# Target minimum direct gap among crystals of space group R3m

Task: find which of 12 crystals of space group R3m has a minimum direct gap of 0.9 eV, within 0.1 eV. The minimum direct gap is calculated for one candidate at a time with LDA in Quantum ESPRESSO. Geometries were relaxed with PBEsol in a preceding step. The mean atomic mass is available for all candidates beforehand:

```
candidate	mean atomic mass (u)
AlGaIn2N4	48
Al2AsP	40
ZrSi2N4	29
Mg3Al2O6	20
Ga3In2P5	59
BaSrBrN	80
ZnBe3Te4	75
Cd3PbSe4	108
HfSi2N4	42
TiSi2N4	23
AlBPN	21
B2CS	16
```

Among crystals of space group R3m, earlier results show that a higher mean atomic mass mostly goes with a smaller minimum direct gap. This guides the choice of candidates. Run 1: Al2AsP, giving 2.1 eV. Since the value is too high, the next candidate is BaSrBrN, whose mean atomic mass is higher (80 u). Result: 1.5 eV. This is too high, so the next candidate has a higher mean atomic mass: Cd3PbSe4, with 108 u. It gives 0.9 eV. The search stops here, since this crystal matches 0.9 eV.